Task: find the pressure at which the mean nearest-neighbour distance of La2MoN2O2 (P-6m2) reaches 2.279 Å, within 0.003 Å. We answer this with MACE-MPA-0 calculations in MACE. You can run the calculation at 0, 2.5, 5 and 10 GPa, but at no other setting.

The first run is at 0 GPa. It gives 2.293 Å.

So far the result is too high. We use a known fact here: pressure usually brings the atoms closer together. This points to 5 GPa, which gives 2.264 Å.

A straight line through the last two runs reaches the target at about 2.4 GPa. The nearest available setting is 2.5 GPa. It gives 2.278 Å.

This is within the tolerance, so the search ends.